**A hunt through crystals that contain boron for a target minimum direct gap**

Here the goal is a minimum direct gap of 1.66 eV, to within 0.10 eV, and the candidates are 13 crystals that contain boron. Using PBE0@PBE in GPAW, we calculate them one at a time. The crystal structures were relaxed beforehand with PBE+D3(BJ), a different method from the one used for these values. The mean atomic mass of every candidate is already known:

| candidate | mean atomic mass (u) |
|---|---|
| Al2GaBN4 (Cm) | 23.8 |
| AlB2N3 (P6_3/mmc) | 15.1 |
| GaB3AsN3 (Pmm2) | 27.4 |
| GaB3PN3 (Cm) | 21.9 |
| AlB3As4 (Imm2) | 44.9 |
| AlB5N6 (R32) | 13.8 |
| AlB3PN3 (Cm) | 16.6 |
| AlBN2 (P-3m1) | 16.5 |
| AlB3PN3 (Pmm2) | 16.6 |
| InBAsN (P-6m2) | 53.6 |
| AlBPN (R3m) | 20.7 |
| AlB7N8 (Amm2) | 13.4 |
| MgB2Br8 (P-3m1) | 62.3 |

Previous results give us a rule of thumb for crystals that contain boron. When their mean atomic mass is higher, their minimum direct gap is mostly smaller, and this guides the choice. The first candidate is AlBPN, with a minimum direct gap of 3.20 eV. The value lies above the target. A crystal with a higher mean atomic mass should help, so AlB3As4 (44.9 u) is next, giving 1.66 eV. That settles it: this crystal is the one we were after.